**Identifying a crystal with a chosen density among crystals of space group P6/mmm**

Which of 10 crystals of space group P6/mmm has a density of 6.93 g/cm³, within 0.20 g/cm³? We calculate the density one candidate at a time with PBEsol in the unnamed plane-wave code. The mean atomic mass of each candidate is already known and listed below.

| candidate | mean atomic mass (u) |
|---|---|
| SrSi2 | 47.93 |
| CaZn5 | 61.16 |
| LaRu3B2 | 77.29 |
| In2Ni3Sb | 87.91 |
| YSi2 | 48.36 |
| CsAu2 | 175.62 |
| Al2Mo | 49.97 |
| GaRh3Ge2 | 87.29 |
| GaRu3Ge2 | 86.37 |
| SrZn2Cu3 | 68.17 |

Prior data on crystals of space group P6/mmm link a higher mean atomic mass with a higher density in most cases. This relation directs the search.

1. First, YSi2 is calculated, yielding 4.32 g/cm³.
2. Too low: the next candidate needs a higher mean atomic mass. In2Ni3Sb, at 87.91 u, yields 8.71 g/cm³.
3. From a straight line through the latest two points, the target corresponds to a mean atomic mass of about 71.87 u. We calculate SrZn2Cu3 (68.17 u), the closest match, and obtain 6.96 g/cm³.

The target is reached by SrZn2Cu3 at 6.96 g/cm³, after three runs.